### Which of the crystals that contain oxygen has the wanted effective electron mass

The goal is to find, among 13 crystals that contain oxygen, a crystal whose effective electron mass is 0.46 mₑ to within 0.02 mₑ. The effective electron mass was computed with PBE+D3 in CP2K 2026.2, candidate by candidate. The table below lists the band gap of each candidate, as known from earlier calculations.

| candidate | structure | band gap (eV) |
|---|---|---|
| MgZn2Cd3O6 | Cm | 0.327 |
| BaGeO3 | R32 | 0.618 |
| SiGe2SnO8 | Pmmm | 0.986 |
| LiP2HO6 | R32 | 2.813 |
| Ba3Zn3AsPTeO14 | P3 | 2.216 |
| GaAgH4O4 | P2/m | 0.895 |
| CO2 | Fddd | 5.303 |
| Ga2InBiO6 | R-3 | 1.720 |
| SnCO4 | P2_1 | 1.521 |
| PbO | Pbcm | 1.883 |
| Ca5Se4O | I4/mmm | 1.923 |
| LuBiO3 | P3m1 | 1.535 |
| GeCO4 | P2_1 | 3.456 |

The earlier results for crystals that contain oxygen point to a trend: a larger band gap mostly goes along with a larger effective electron mass. That's what guides the choice here.

The first candidate is GaAgH4O4, and its effective electron mass comes out at 0.36 mₑ.

Too low means going to a larger band gap. For Ga2InBiO6 (band gap 1.720 eV) the result is 0.75 mₑ.

A straight line through the last two results puts the target at a band gap of about 1.107 eV. Of the candidates left, SiGe2SnO8 is closest (0.986 eV), and it gives 0.21 mₑ.

Going by a straight line through the last two results, the target sits at roughly 1.326 eV in band gap. Next is SnCO4 (1.521 eV), the closest match left, at 0.46 mₑ.

This crystal fits 0.46 mₑ, which means the search is over after four runs.